Runs with PET-OMAD-S in UPET are made on 8 crystals of four elements, one candidate at a time, to find one with a density of 3.5 g/cm³ to within 0.3 g/cm³. Below, for each candidate, is its mean atomic mass, which is known beforehand.

```
candidate            mean atomic mass (u)
Li2HgSiSe4 (I-42m)                   69.8
Mg2Cu2SnSb (P-4m2)                   69.4
ZrHfTi2Si4 (Pmmm)                    59.7
Al2Ga2InP5 (Imm2)                    46.3
Sc4AlInN6 (C2)                       33.8
Ta2W3C2N3 (P3m1)                     97.9
Ti2AlPt2As (Pmn2_1)                  98.0
HfSi2GeO8 (P3)                       36.3
```

As a guide: in earlier results for crystals of four elements, a higher mean atomic mass usually came with a higher density.

We begin with Li2HgSiSe4. Its density is calculated as 4.9 g/cm³. That is too high, so a crystal with a lower mean atomic mass is next: Mg2Cu2SnSb, whose mean atomic mass is 69.4 u. It gives 5.9 g/cm³. Mg2Cu2SnSb does not follow the rule of thumb: its result is further from the target. Mean atomic mass alone is not enough to guide the choice, and we go on. As the result is above the target, the next candidate should have a lower mean atomic mass. ZrHfTi2Si4, at 59.7 u, comes out at 6.3 g/cm³. With ZrHfTi2Si4 the value moved away from the target rather than towards it, which shows that mean atomic mass is not the whole story. The search continues. As the result is above the target, the next candidate should have a lower mean atomic mass. Al2Ga2InP5, at 46.3 u, comes out at 3.6 g/cm³. That is the one. Four runs in all.